The task is to pick out, from 12 crystals that contain silicon, one that has a volume per atom of 29.2 Å³ within 0.7 Å³. We calculate the volume per atom for a single candidate at a time with SCAN, run in VASP.

We already know the mean atomic mass for all candidates, and it is listed below.

```
candidate      structure  mean atomic mass (u)
Si5Ge7                Pm                    54
Zr2Si3C5            P3m1                    33
Si3GeSnPb3            Cm                   112
SiGe3               P3m1                    61
SiGe5Sb8              Pm                    98
HfNiSi      half-Heusler                    88
YIr2Si2           I4/mmm                   106
HfSi2             I4/mmm                    78
WSiC2             P6_3mc                    59
HfTi3Si4            Pmmm                    54
SiO2            fluorite                    20
Si5C               I-4m2                    25
```

For crystals that contain silicon, earlier results suggest that a higher mean atomic mass usually goes together with a larger volume per atom. This gives us a useful hint about which candidate to try next.

1. We begin with SiO2, whose volume per atom comes out as 7.7 Å³.
2. That falls short of the target, so we move to a higher mean atomic mass and calculate Si3GeSnPb3 (112 u). The result is 29.4 Å³.

So this is the crystal we were looking for, with a result close enough to 29.2 Å³. The search took two runs.